The question is which of 10 crystals of space group Fm-3m has an elastic constant C44 of 97.9 GPa, within 3.0 GPa. The elastic constant C44 is calculated with EAM in LAMMPS 22 Jul 2025, one candidate at a time.

The candidates and their volume per atom, as known from earlier calculations, are set out below.

| candidate | volume per atom (Å³) |
|---|---|
| AlAg7 | 16.959 |
| Pd7W | 15.225 |
| Cu7Pd | 12.254 |
| CuAu7 | 16.375 |
| CoNi6Pt | 11.129 |
| CoCu3 | 12.208 |
| FeNi7 | 10.976 |
| FeAg3 | 15.996 |
| Fe3Pd | 12.349 |
| AgMo3 | 16.359 |

In earlier results for crystals of space group Fm-3m, the elastic constant C44 mostly falls as the volume per atom rises, and this relation guided which candidate came next.

A calculation for CoNi6Pt, the first candidate, yields 113.9 GPa. The value being too high, the search turns to Fe3Pd, which has a larger volume per atom (12.349 Å³). Its calculated value is 100.2 GPa. Its result meets the target of 97.9 GPa within the tolerance, which identifies it as the crystal sought.